**Finding a crystal with a target Young's modulus among crystals that contain aluminium**

Which of 13 crystals that contain aluminium has a Young's modulus of 209.41 GPa, within 8.00 GPa? The Young's modulus is computed one candidate at a time with SevenNet-0+D3(BJ) in SevenNet 0.13.0. Previous calculations provide the formation energy for each candidate, listed below.

\begin{tabular}{lr}
\hline
candidate & formation energy (eV/atom) \\
\hline
AlGa3Sb2As2 (P3m1) & -0.2029 \\
Al3Ga4As7 (P1) & -0.3710 \\
AlGaSbN3 (Cc) & -0.4781 \\
Al4Se3S (P3m1) & -0.7312 \\
Al2AsP (P-4m2) & -0.5120 \\
Al3Ga5Se6S2 (P3m1) & -0.6518 \\
LuAl2GaO6 (C2/m) & -2.9303 \\
Lu2AlGaO6 (R3) & -3.0639 \\
AlInCu2O4 (Imm2) & -1.5903 \\
AlInCu2O4 (P2/m) & -1.5851 \\
ScAlGa2O6 (R3) & -2.6463 \\
YAlO3 (cubic perovskite) & -3.3472 \\
CdAl2O4 (spinel) & -2.5279 \\
\hline
\end{tabular}

Among crystals that contain aluminium, those with a higher formation energy have mostly had a lower Young's modulus in earlier results. That guides which candidate to try.

First candidate AlInCu2O4 (P2/m), result 112.13 GPa. As the value fell short of the target, Lu2AlGaO6, whose formation energy is lower at -3.0639 eV/atom, was calculated next and gave 211.97 GPa. This crystal fits, so the search stops.